Which of 14 crystals that contain cobalt has a maximum zone-centre phonon frequency without LO shift of 236 cm⁻¹, within 7 cm⁻¹? To find out, we calculate the maximum zone-centre phonon frequency without LO shift for one candidate after another with SevenNet-0 in SevenNet.

We start from the mean nearest-neighbour distance of each candidate, which earlier calculations provide, as shown in the following table.

| candidate | structure | mean nearest-neighbour distance (Å) |
|---|---|---|
| BaMnCoGe2 | Fdd2 | 2.589 |
| FeCo2Ge | Heusler | 2.483 |
| Co2Ni3Pt3 | P4mm | 2.501 |
| Co2NiPt | Pmmm | 2.470 |
| TaNbCo4 | F-43m | 2.517 |
| Nb2Co3Mo | R-3m | 2.588 |
| Ti2Co2SiGe | Pmn2_1 | 2.407 |
| Co2RhIr | R-3m | 2.573 |
| Co3Pt4Sn4 | P3m1 | 2.622 |
| Fe4CoNi3 | I4/mmm | 2.516 |
| Ti2Al5CoCuIr | Pm | 2.533 |
| CoAgO2 | R-3m | 2.107 |
| Ti2CoRuSb2 | R3m | 2.586 |
| CoNi2Cu | Pmm2 | 2.451 |

Since earlier results for crystals that contain cobalt show that those with a larger mean nearest-neighbour distance mostly have a lower maximum zone-centre phonon frequency without LO shift, we let the mean nearest-neighbour distance guide which candidate comes next.

The search begins with CoNi2Cu, at 246 cm⁻¹.

That is too high, so a crystal with a larger mean nearest-neighbour distance is next: Co2NiPt, whose mean nearest-neighbour distance is 2.470 Å. It gives 254 cm⁻¹.

With Co2NiPt the value moved the wrong way, so factors other than the mean nearest-neighbour distance must play a part. The search goes on. Because the result is too high, we choose Co2Ni3Pt3 next, whose mean nearest-neighbour distance of 2.501 Å is larger. Its value is 252 cm⁻¹.

The target lies below this value. The next crystal should have a larger mean nearest-neighbour distance, and Ti2Al5CoCuIr, at 2.533 Å, is chosen. Its result is 368 cm⁻¹.

For Ti2Al5CoCuIr the result went away from the target despite its mean nearest-neighbour distance, a reminder that the rule of thumb is only rough. The search continues. Because the result is too high, we choose Co3Pt4Sn4 next, whose mean nearest-neighbour distance of 2.622 Å is larger. Its value is 193 cm⁻¹.

Drawing a straight line through the two latest results suggests a mean nearest-neighbour distance of roughly 2.600 Å. The closest remaining crystal is BaMnCoGe2, at 2.589 Å, which yields 241 cm⁻¹.

This is the crystal we were looking for, so the search ends here, after six runs.